## Finding a suitable effective hole mass among crystals that contain nitrogen

This example shows how to search 12 crystals that contain nitrogen for an effective hole mass of 0.272 mₑ, to within 0.030 mₑ, by calculating the effective hole mass of one candidate at a time with RPBE in SIESTA 5.4.2. Note for beginners: the structures were not relaxed with the same method. That step was done beforehand with PBEsol.

Before we begin, it helps to look at the band gap of each candidate, known from earlier calculations.

| candidate | structure | band gap (eV) |
|---|---|---|
| Ga3In2BN6 | P3m1 | 0.8 |
| Sc3AlGa2N6 | C2/m | 0.5 |
| Al5InN6 | P3m1 | 1.6 |
| Sc2InBN4 | Cm | 1.0 |
| Sc2AlN3 | C2/c | 0.6 |
| AlB3P2N2 | P3m1 | 1.1 |
| Sc3Al2GaN6 | C2/m | 0.8 |
| Y2ScAlIn4N8 | P3m1 | 1.1 |
| Sc3BN4 | Pm | 0.7 |
| Y2Sc2InN5 | R3m | 0.6 |
| AlGaIn4N6 | P3m1 | 0.4 |
| AlGa2In2N5 | R3m | 0.7 |

We can use earlier results for crystals that contain nitrogen here: those with a larger band gap mostly have a larger effective hole mass, so this guides the choice.

The first candidate is Al5InN6. Its effective hole mass comes out as 0.773 mₑ.

Too high. Following the rule of thumb, we move to a smaller band gap and try AlB3P2N2 (1.1 eV), which gives 0.391 mₑ.

Since the value is too high, we look for a smaller band gap. Ga3In2BN6 has 0.8 eV, and its result is 0.424 mₑ.

Against the rule of thumb, Ga3In2BN6 takes us further from the target. This shows that band gap is not the only thing that matters, but we continue. Since the value is too high, we look for a smaller band gap. Sc2AlN3 has 0.6 eV, and its result is 0.411 mₑ.

We are above the target, so we go to Sc3AlGa2N6, whose band gap is smaller at 0.5 eV. This gives 0.273 mₑ.

This lies within the tolerance, so we have found our crystal after five runs.